## A target minimum direct gap among crystals of space group R3m

Which of these 12 crystals of space group R3m has a minimum direct gap of 4.38 eV, within 0.10 eV? We find out by calculating one candidate after another with PBE in CP2K. All structures were first relaxed with PBEsol. The calculations here then started from them. The table lists the known mean atomic mass of each candidate.

| candidate | mean atomic mass (u) |
|---|---|
| K2TaNbO6 | 44.80 |
| Ga5As2P3 | 59.14 |
| MgAlInO4 | 32.87 |
| TiSi3O8 | 21.68 |
| Al4InAs3P2 | 50.95 |
| Hf2NiPtGe2 | 126.00 |
| BaTiO3 | 46.64 |
| Si7GeC8 | 22.83 |
| HfSi3O8 | 32.56 |
| Al2AsP | 39.96 |
| Ga4In3N7 | 51.53 |
| ScAlN2 | 24.99 |

Among crystals of space group R3m, a higher mean atomic mass has mostly gone with a smaller minimum direct gap in earlier results, so the search uses that. The first run, for Al2AsP, gives 2.24 eV. Too low. So next a crystal with a lower mean atomic mass: TiSi3O8, whose mean atomic mass is 21.68 u. It gives 4.40 eV. That matches the target of 4.38 eV, so this crystal is the one, found after two runs.